We searched for the biaxial strain in the (001) plane that brought the band gap of CaZnO2 (P-4m2) to 3.447 eV, within 0.030 eV, using PBE0@PBE calculations in GPAW 26.7.0. The calculations started from crystal structures that had been relaxed with PBEsol. Runs were limited to -1.5, -0.75, 0, +0.75 and +1.5 %, and the answer was sought among these settings only.

The first run, at 0 %, gave 3.628 eV.

Because the value was too high and one run could not tell the direction, the next run was placed at +0.75 %. It gave 3.447 eV. That result was close enough to 3.447 eV, so the search stopped after two runs.